We search 11 crystals that contain magnesium for a band gap of 0.76 eV, allowing 0.09 eV. One candidate at a time is calculated with LDA in GPAW. The geometries are those obtained by relaxing each crystal with PBE+D3(BJ). The table below lists the mean atomic mass of every candidate, known beforehand.

| candidate | structure | mean atomic mass (u) |
|---|---|---|
| MgSn3O4 | P4mm | 55.6 |
| MgB2I8 | P-3m1 | 96.5 |
| MgSn3O4 | Amm2 | 55.6 |
| MgSe3N | R-3 | 55.0 |
| MgSbSe3 | R-3 | 76.6 |
| MgZnAsCl | P3m1 | 50.0 |
| MgSnO2 | Imma | 43.8 |
| CaMgBr2Cl2 | Cm | 49.2 |
| MgCdH4O4 | C2/m | 20.5 |
| MgPbO2 | Amm2 | 65.9 |
| MgSnO2 | P4mm | 43.8 |

Among crystals that contain magnesium, a higher mean atomic mass mostly goes with a smaller band gap, as earlier results show. The search uses this to pick candidates.

First comes MgCdH4O4, whose band gap is 2.25 eV. Too high, so we move to a higher mean atomic mass. For MgSnO2 (Imma), with 43.8 u, the result is 1.57 eV. Linear estimate for the mean atomic mass: about 71.6 u. The nearest remaining candidate, MgSbSe3 at 76.6 u, gives 0.74 eV. Its value matches the target of 0.76 eV within the tolerance, so this is the crystal we were looking for.